# A search among crystals that contain manganese for a given longitudinal speed of sound

This search goes through 11 crystals that contain manganese to find one with a longitudinal speed of sound of 5.791 km/s within 0.100 km/s. The calculations use SevenNet-l3i5 in SevenNet 0.13.0, one crystal at a time.

The table below gives the mean nearest-neighbour distance of the candidates, as obtained in earlier calculations.

```
candidate      structure  mean nearest-neighbour distance (Å)
MnFe3CoPd3          Pmm2                                2.548
Mn3CoNiPt           P4mm                                2.543
Mn2CoNi             P2/m                                2.448
MnIn4Ni8Re3        Pm-3m                                2.571
MnSi2             I4/mcm                                2.347
MnSe         zinc blende                                2.573
MnGa2O4           spinel                                2.038
MnCoNi6             Amm2                                2.469
MnCoNiPd            Pmmm                                2.603
MnFeNiPt            Pmmm                                2.599
MnGaInO4             R3m                                2.038
```

Since earlier results for crystals that contain manganese show that a larger mean nearest-neighbour distance mostly goes with a lower longitudinal speed of sound, the mean nearest-neighbour distance serves as a guide in this search.

The first candidate is MnFe3CoPd3, and its longitudinal speed of sound comes out as 5.095 km/s. This is too low, so a crystal with a smaller mean nearest-neighbour distance is next: Mn2CoNi, whose mean nearest-neighbour distance is 2.448 Å. It gives 7.027 km/s. A straight line through the last two results places the target at a mean nearest-neighbour distance of about 2.512 Å. The closest remaining candidate is Mn3CoNiPt (2.543 Å), which gives 4.540 km/s. From a linear estimate through the last two results, the target lies near a mean nearest-neighbour distance of 2.495 Å. The closest remaining candidate is MnCoNi6, at 2.469 Å, which gives 5.754 km/s. This crystal is the one sought, and the search ends with four runs in total.